## A screen of crystals that contain indium for a chosen band gap

The goal is a band gap of 1.659 eV, within 0.070 eV, among 16 crystals that contain indium. Each candidate is calculated in turn, using revTPSS in VASP 6.6.1. Geometries were relaxed with r2SCAN before the runs reported here. Known values of mean atomic mass for all candidates:

```
candidate    structure  mean atomic mass (u)
In4Sb2AsP           Pm                101.09
AlInTlAs3           Cm                 95.16
BaIn2             Imma                122.32
AlIn5As5N           Pm                 82.47
Al2In4SbP5          Cm                 65.82
Y7InO12             Pm                 46.46
In2HgTe4          Ama2                134.38
In2O3             R-3c                 55.53
Ga2In2GeO8        C2/m                 43.82
In2O3           P2_1/m                 55.53
InAuS2           I-42d                 93.98
InAgTeS     I2_12_12_1                 95.59
In4SbP2N         P-4m2                 82.12
YScIn2N4            Cm                 52.44
Mg3InAg4          R-3m                 77.40
YScInN3           I4mm                 48.45
```

The choice is guided by earlier results for crystals that contain indium: where the mean atomic mass is higher, the band gap is mostly smaller. We start with YScInN3, which gives 0.650 eV. With the result too low, we turn to Ga2In2GeO8, which has a lower mean atomic mass (43.82 u). Result: 1.700 eV. Here the search ends, since this is the crystal that was looked for.